The aim is a Fermi velocity of 4.428 ×10⁵ m/s (within 0.060 ×10⁵ m/s) among 9 crystals of space group P4/mmm that contain palladium. r2SCAN calculations in VASP treat one candidate at a time. Geometry relaxation had been carried out with PBEsol before these calculations. The mean atomic mass of each candidate is already known and listed below.

```
candidate  mean atomic mass (u)
CoPdSi2                      55
TiZn2Pd                      71
Co2NiPd                      71
Zr2NiPd                      87
FeCo2Pd                      70
MgTiPd2                      71
Mn2CoPd                      69
Mg2ZnPd                      55
CoPd3                        95
```

The choice of candidates relies on a trend from earlier results for crystals of space group P4/mmm that contain palladium: a higher mean atomic mass mostly goes with a lower Fermi velocity.

The calculation for TiZn2Pd comes first and returns 3.625 ×10⁵ m/s.

Next is Mn2CoPd, whose mean atomic mass of 69 u is lower. Its result is 5.108 ×10⁵ m/s.

A higher mean atomic mass is needed, and FeCo2Pd (70 u) is calculated next, returning 4.088 ×10⁵ m/s.

Combining the completed calculations with the search criterion places the mean atomic mass of the sought crystal between 69 u and 70 u. None of the untested candidates lies within this window. Among the crystals computed so far, FeCo2Pd came closest, with 4.088 ×10⁵ m/s.